Searching crystals of two elements for a given mean nearest-neighbour distance

The question here is which of 11 crystals of two elements has a mean nearest-neighbour distance of 2.61 Å, within 0.02 Å. We calculate the mean nearest-neighbour distance one candidate at a time with TM in VASP.

To guide the choice we have the mean atomic mass for all candidates, as listed here.

| candidate | structure | mean atomic mass (u) |
|---|---|---|
| IrRu | C2/m | 146.6 |
| In2O3 | R3m | 55.5 |
| ZnSe | rock salt | 72.2 |
| HfBe2 | P6/mmm | 65.5 |
| TiO2 | rutile | 26.6 |
| ZnTe | zinc blende | 96.5 |
| TiCu | P4/nmm | 55.7 |
| Hf3C2 | R-3m | 111.9 |
| PbTe | zinc blende | 167.4 |
| Li3As | Fm-3m | 23.9 |
| ZnS | P6_3mc | 48.7 |

We can use a trend from earlier results: among crystals of two elements, the mean atomic mass and the mean nearest-neighbour distance mostly rise together. So when the mean nearest-neighbour distance should be larger, we pick a candidate whose mean atomic mass is higher.

1. Starting with PbTe, the mean nearest-neighbour distance is 3.13 Å.
2. The result exceeds the target, so a lower mean atomic mass is needed. ZnTe has 96.5 u and gives 2.62 Å.

This is the crystal we were looking for, so the search ends here.